## Identifying crystals that contain selenium with a target minimum direct gap

Using VASP at the PBEsol+D3(BJ) level, we calculate the minimum direct gap of 11 crystals that contain selenium one at a time until a value of 0.65 eV, within 0.04 eV, is found. Structural relaxation was carried out beforehand at the PBE+D3(BJ) level. For each candidate, the mean atomic mass is available in advance and is shown below.

<table>
<tr><th>candidate</th><th>structure</th><th>mean atomic mass (u)</th></tr>
<tr><td>GaSe</td><td>R3m</td><td>74.3</td></tr>
<tr><td>InSe</td><td>R3m</td><td>96.9</td></tr>
<tr><td>Sb2TeSeS</td><td>P2/m</td><td>96.4</td></tr>
<tr><td>As4Se3S3</td><td>Cm</td><td>63.3</td></tr>
<tr><td>Ga7InSe8</td><td>P3m1</td><td>77.2</td></tr>
<tr><td>GaInSe2</td><td>R3m</td><td>85.6</td></tr>
<tr><td>Ga3Se2S</td><td>Cm</td><td>66.5</td></tr>
<tr><td>GaSe</td><td>P-6m2</td><td>74.3</td></tr>
<tr><td>GeAsSe</td><td>Pnna</td><td>75.5</td></tr>
<tr><td>Ga4TeSeS2</td><td>P3m1</td><td>68.7</td></tr>
<tr><td>Al2TeSe</td><td>R3m</td><td>65.1</td></tr>
</table>

In the case of crystals that contain selenium, earlier work shows that a higher mean atomic mass is largely associated with a smaller minimum direct gap, and the search is steered accordingly.

We begin with Sb2TeSeS, for which the minimum direct gap is 0.39 eV. As this falls short of the target, a crystal with a lower mean atomic mass is chosen next: GaInSe2, with 85.6 u, which gives 0.25 eV. With GaInSe2, the result diverges from the target despite the rule of thumb, suggesting that factors other than the mean atomic mass also play a role. The search goes on. With the value too low, a lower mean atomic mass is sought, and GaSe (R3m) (74.3 u) is selected. It returns 0.66 eV. This crystal thus satisfies the target, and the search ends after three runs in total.